The question addressed is which strain along [100] under uniaxial stress brings the density of TaNb3P4 (C2) to 7.76 g/cm³, within 0.01 g/cm³. Answers are obtained from PET-OMAD-S calculations carried out in UPET 0.3.1. Within this study, a crystal can be evaluated at -2, -1, 0, +1 and +2 % only.

The first run, at 0 %, gives 7.80 g/cm³.

So far the value is too high. It is known that stretching a crystal usually lowers its density. The search therefore moves to +1 %, and the result is 7.76 g/cm³. The result lies within the tolerance, so the search is concluded.